We want to find, among 14 crystals that contain cadmium, one with a band gap of 4.235 eV, give or take 0.100 eV. Candidates are calculated one after another with GLLB-SC in GPAW. The geometries used here come from an earlier relaxation with PBEsol.

For every candidate, the mean atomic mass is known in advance and is listed below.

| candidate | structure | mean atomic mass (u) |
|---|---|---|
| Mg3CdSe3S | R3m | 56.8 |
| MgCdSe2 | I-42d | 73.7 |
| CdPbSe2 | R3m | 119.4 |
| MgCd2S3 | P3m1 | 57.6 |
| Zn5CdTeSeS4 | Cm | 64.5 |
| CdPtF6 | R-3m | 52.7 |
| MgCd2HgSe4 | Cm | 95.7 |
| BeCd2PbSe4 | Pmm2 | 94.6 |
| Zn2CdSeS2 | I-4m2 | 64.4 |
| CdPbF4 | P4/mmm | 65.9 |
| Cd4Te3S | P-43m | 108.1 |
| Cd5TeSe2S2 | Imm2 | 91.2 |
| MgZnCd2Te3S | P1 | 91.2 |
| Zn3Cd3Te5S | Cm | 100.3 |

Earlier results for crystals that contain cadmium show that those with a higher mean atomic mass mostly have a smaller band gap, which guides the choice.

The first candidate is BeCd2PbSe4, and its band gap comes out as 1.583 eV. This is below the target, so we move to a crystal with a lower mean atomic mass, namely CdPtF6 (52.7 u), which gives 4.248 eV. This is the crystal we were looking for, so the search ends here.